Finding a crystal with a given minimum direct gap among crystals of space group Pm that contain arsenic

The question here is which of 10 crystals of space group Pm that contain arsenic has a minimum direct gap of 0.39 eV, to within 0.03 eV. We calculate the minimum direct gap for one candidate at a time with PBEsol in the unnamed plane-wave code.

Earlier calculations give the following formation energies for the candidates.

\begin{tabular}{lr}
\hline
candidate & formation energy (eV/atom) \\
\hline
Ga2AsP & -0.355 \\
Ga7InAs8 & -0.285 \\
Al2Ga4As3P3 & -0.400 \\
Al3Ga2InAs6 & -0.344 \\
Al6Sb3As2P & -0.257 \\
Al2In2As3P & -0.315 \\
Ga7BAs8 & -0.230 \\
Al4Ga4As5P3 & -0.404 \\
Al2AsP & -0.502 \\
Al2In2SbAs3 & -0.221 \\
\hline
\end{tabular}

Earlier results for crystals of space group Pm that contain arsenic show that those with a higher formation energy mostly have a smaller minimum direct gap, which guides the choice.

The first candidate is Al6Sb3As2P, and its minimum direct gap comes out as 0.53 eV. The result is too high. Choosing a higher formation energy, we take Al2In2SbAs3, whose formation energy is −0.221 eV/atom, and get 0.37 eV. This crystal is the one sought, which ends the search after two runs.